**Tuning the band gap of FeC5O5 (C2/c) by pressure**

This search concerned the pressure needed for FeC5O5 (C2/c) to reach a band gap of 3.63 eV, within 0.01 eV. The band gap was calculated with revTPSS, using VASP. Prior to these calculations, r2SCAN+D3(BJ) had been used to relax the crystal structures. Only the settings 0, 1.5, 3 and 4.5 GPa were available for the runs.

Starting at 0 GPa, the first result was 3.72 eV. At the outermost setting the value was too high. This left the settings on one side only, and of these 3 GPa was taken next. It gave 3.57 eV.

Drawing a straight line through the last two results placed the target near 1.8 GPa. The closest setting available was 1.5 GPa, and it gave 3.63 eV. Since this fell within the tolerance, the search stopped after three runs.